The question is at which strain along [0001] under uniaxial stress the volume per atom of YAlIn2O6 (R3) reaches 12.06 Å³. A tolerance of 0.01 Å³ is allowed. Calculations with r2SCAN in GPAW answer it. The available settings are -0.8, 0, +0.8 and +1.6 %. No others can be used.

The search begins at 0 %. This gives 12.03 Å³.
The value so far is too low. We know that stretching a crystal usually gives it more volume. The next setting is therefore +0.8 %. It gives 12.08 Å³.
No available setting meets the target of 12.06 Å³. It falls between the results for 0 % and +0.8 %. These two settings are neighbours. Neither is close enough. The nearer one is +0.8 % at 12.08 Å³. Linear interpolation puts the target near +0.48 %.